**Finding the strain along [11-20] under uniaxial stress that gives TaNbN2 (P3m1) a chosen uniaxial stress**

Using rSCAN in VASP 6.6.1, I searched for the strain along [11-20] under uniaxial stress at which TaNbN2 (P3m1) has a uniaxial stress of 4.767 GPa, with a tolerance of 1.000 GPa. Only a fixed set of settings was available for the calculations, namely -2, -1, +1 and +2 %, so the answer has to be one of these.

At −1 %, the first calculation gives −5.365 GPa. It is known that more stretching needs more tensile stress. As the result up to this point was too low, this pointed towards +1 %, which gave 5.291 GPa. Since this is within the tolerance, the search stopped at this point, having taken two runs. Interpolation between the runs places exactly 4.767 GPa at about +0.90 %.